Among 17 crystals of space group F-43m, we want one with a linear thermal expansion coefficient at 300 K of 17.86 ×10⁻⁶/K, accepting a deviation of up to 0.70 ×10⁻⁶/K. The candidates are run one by one with PBEsol in VASP.

Previous calculations supply the bulk modulus of each candidate. They are summarised in the following table.

\begin{tabular}{lr}
\hline
candidate & bulk modulus (GPa) \\
\hline
LiMgRhSn & 97.99 \\
Li2ZnGe & 54.75 \\
Be5Co & 153.90 \\
HfTeS & 39.95 \\
Li2AlAg & 55.64 \\
LiMgPtSn & 97.55 \\
TaNbW2 & 259.25 \\
Li2InPd & 68.26 \\
TaW2Mo & 286.67 \\
TaNbRuW & 264.85 \\
Be5Pd & 153.35 \\
Li2PdSb & 76.22 \\
Li2AlRh & 87.63 \\
Li2AlPd & 74.95 \\
Na2LiPb & 19.73 \\
TiAlCuPt & 179.50 \\
TaRuWMo & 289.27 \\
\hline
\end{tabular}

Earlier results for crystals of space group F-43m show that those with a higher bulk modulus mostly have a smaller linear thermal expansion coefficient at 300 K. We use this to guide the choice of candidates.

A first run for LiMgPtSn yields 15.45 ×10⁻⁶/K. The result is below the target, which points to a crystal with a lower bulk modulus. Next is Li2AlPd (74.95 GPa), giving 16.88 ×10⁻⁶/K. From a linear estimate through the last two points, the target corresponds to a bulk modulus near 59.46 GPa. The closest candidate left is Li2AlAg, at 55.64 GPa, which yields 21.51 ×10⁻⁶/K. Drawing a straight line through the last two results, we expect the target at a bulk modulus of roughly 70.86 GPa. Li2InPd, with 68.26 GPa, is the nearest remaining candidate and gives 17.56 ×10⁻⁶/K. This crystal is the one we were looking for, so the search stops here.